The target is a formation energy of -0.36 eV/atom, within 0.01 eV/atom. The candidates are 10 crystals of space group Imm2 that contain phosphorus. Each is calculated in turn with PET-OMAD-S+D3(BJ) in UPET.

Earlier calculations give the mean nearest-neighbour distance of each candidate. The table lists these values.

```
candidate   mean nearest-neighbour distance (Å)
Ga3AsP2                                    2.34
Al5As2P3                                   2.36
In3AsP2                                    2.53
GaIn2AsP2                                  2.41
Al2In5As6P                                 2.53
Ga3SbAsP                                   2.43
Al3AsP2                                    2.36
B4PN3                                      1.51
Al3SbAsP                                   2.44
GaIn2P3                                    2.40
```

Among crystals of space group Imm2 that contain phosphorus, a larger mean nearest-neighbour distance mostly goes with a higher formation energy. Earlier results show this. We use it to pick the next candidate. We start with GaIn2P3. The result is -0.22 eV/atom. Too high. The next candidate needs a smaller mean nearest-neighbour distance. We take Ga3AsP2, at 2.34 Å. The result is -0.34 eV/atom. The value is too high. We choose B4PN3, whose mean nearest-neighbour distance is smaller, at 1.51 Å. It returns -0.55 eV/atom. The search is complete, with no crystal found. The bounds on the mean nearest-neighbour distance are 1.51 Å and 2.34 Å. They come from the results so far together with the guiding rule. Every untried candidate lies outside them. The closest result belongs to Ga3AsP2, at -0.34 eV/atom.